At which pressure does Tl3PBr6 (Fm-3m) attain a volume per atom of 35.132 Å³, within a tolerance of 0.100 Å³? Calculations with PBE in VASP 6.6.1 are used to answer this. The set of admissible settings is restricted to 0, 0.5, 1 and 1.5 GPa.

At 0 GPa, the starting point, the calculation returns 36.094 Å³.
At this stage the result is too high. It is known that pressure lowers the volume per atom. The search therefore moves to 1 GPa, where the calculated value is 34.322 Å³.
On a linear estimate from the last two runs, the target lies near 0.54 GPa. The closest setting available is 0.5 GPa, and the result there is 35.137 Å³.
The deviation from 35.132 Å³ is within the tolerance. The search is therefore complete after three runs.

All runs discussed in this section are collected in the following table, ordered as they were made.

| pressure (GPa) | volume per atom (Å³) |
|---|---|
| 0 | 36.094 |
| 1 | 34.322 |
| 0.5 | 35.137 |